The aim of this search is to find the biaxial strain in the (001) plane at which the effective hole mass of MgCl2 (rutile) reaches 1.563 mₑ, within 0.007 mₑ. Each setting is checked by a calculation with PBE+D3 in CP2K. Runs are possible only at the following settings: -2, -1, 0, +1 and +2 %.

At 0 %, the starting point, the result is 1.515 mₑ. The value lies below the target. Since one run alone does not reveal the direction, a second run is made at +2 %, which gives 1.586 mₑ. Drawing a straight line through the two most recent results puts the target near +1.4 %, so the next run uses the closest available setting, +1 %, and obtains 1.549 mₑ. The settings +1 % and +2 % are neighbours among those available, and the target of 1.563 mₑ lies between their results, yet neither result falls within the tolerance. The closest is +1 %, with 1.549 mₑ. A straight line between the two results reaches the target at about +1.4 %.